The aim is to find the isotropic strain at which BaTe (rock salt) has a volume per atom of 44.9 Å³, to within 0.3 Å³. Calculations use PBE in the unnamed code. Runs are possible only at -3, -1.5, 0 and +1 %.

At 0 %, the first run gives 44.1 Å³. The current result is too low. It is known that a stretched lattice has more volume per atom. This points to +1 %, which gives 45.4 Å³. The search ends without a match. The target of 44.9 Å³ sits between the results for 0 % and +1 %. These settings are adjacent, and neither result is close enough. The best is +1 %, giving 45.4 Å³. Interpolating linearly gives an estimate of about +0.6 %.